Search over pressure for Ni3Pt (Cu3Au type). Goal: mean nearest-neighbour distance = 2.5612 Å within 0.0010 Å. Runs: PBE, VASP. Runs are available only at 0, 2, 4 and 6 GPa.

At 0 GPa: 2.5839 Å. The result is too high, and pressure usually brings the atoms closer together. That points to 4 GPa, which was run next and gives 2.5680 Å. Estimate by straight line: 5.7 GPa. Next run at 6 GPa: 2.5605 Å. This is within the tolerance around the target of 2.5612 Å, so the search ends here after three runs.